### Finding the pressure that gives WO3 (P6/mmm) the wanted mean nearest-neighbour distance

The question addressed here is at which pressure the mean nearest-neighbour distance of WO3 (P6/mmm) reaches 1.8695 Å, within 0.0020 Å, and calculations with VASP at the PBE level are used to answer it. In practice this question can only be addressed at 0, 5, 10 and 20 GPa, since these are the only settings at which runs are possible.

Starting at 0 GPa, one obtains 1.9187 Å. The result so far was too high, and since pressure usually brings the atoms closer together, the next run used 5 GPa, which gave 1.9047 Å. A linear estimate based on the two latest runs gives roughly 17.6 GPa, and the calculation at the closest available setting, 20 GPa, returns 1.8708 Å. The result is therefore close enough to the target, and the search concluded after three runs.